The volume per atom of C (P6_3/mmc) is to be brought to 8.85 Å³, within 0.01 Å³, by choosing the strain along [1-100] under uniaxial stress. Calculations use rVV10 in the unnamed code. Only the settings -0.75, 0, +0.75 and +1.5 % are available for calculation.

A first calculation at 0 % gives 8.91 Å³. The last result was too high. The relevant physical fact is that stretching a crystal usually gives it more volume. Accordingly, -0.75 % was chosen next. This run gave 8.85 Å³. This is within the tolerance. The search is complete.